Screening films that contain selenium for a target electron affinity

Among 11 films that contain selenium, a crystal is sought whose electron affinity equals 3.2 eV to within 0.1 eV. Candidates are calculated one after the other with r2SCAN+rVV10 in VASP. The crystal structures used here had previously been relaxed with PBE.

Earlier calculations provide the band gap for each candidate, as given in the following table.

| candidate | crystal structure | film | band gap (eV) |
|---|---|---|---|
| Zn4SeS3(010) | Cm | 3.9 Å | 3.1 |
| SnPb4SeS4(100) | I4mm | 8.5 Å | 1.4 |
| Hf2SeO3(100) | – | 10 Å, Se at the surface | 0.6 |
| Pb2SeS(11-20) | R-3m | 8.6 Å | 1.5 |
| BaAg2SnSe4(010) | I222 | 7.7 Å | 1.8 |
| Cs2Se3(100) | Cmc2_1 | 16.2 Å | 1.1 |
| LiInSe2(010) | Pna2_1 | 8.6 Å | 2.2 |
| GeSnTeSe(11-20) | R3m | 19.1 Å | 0.6 |
| SnPbSeS(11-20) | R3m | 6.4 Å | 0.5 |
| In2Se3(110) | Imm2 | 3.9 Å | 2.0 |
| Zn4TeSe2S(11-20) | P3m1 | 4.1 Å | 3.2 |

In earlier results for films that contain selenium, the band gap and the electron affinity mostly move in opposite directions: a larger band gap goes with a smaller electron affinity. This is used to select candidates.

A first calculation for Pb2SeS(11-20) yields 3.4 eV.

As the value exceeds the target, the next candidate is chosen with a larger band gap. This is BaAg2SnSe4(010) (1.8 eV), which yields 4.1 eV.

The result for BaAg2SnSe4(010) moved away from the target, contrary to the rule of thumb, so the band gap is evidently not the only factor. The search continues. With the value too high, Zn4TeSe2S(11-20) is chosen next for its larger band gap of 3.2 eV. Its result is 3.0 eV.

A straight line through the last two results puts the target at a band gap of about 2.9 eV. Of those left, Zn4SeS3(010) comes nearest (3.1 eV), and it gives 3.2 eV.

The search is complete, since this crystal meets the target, 3.2 eV.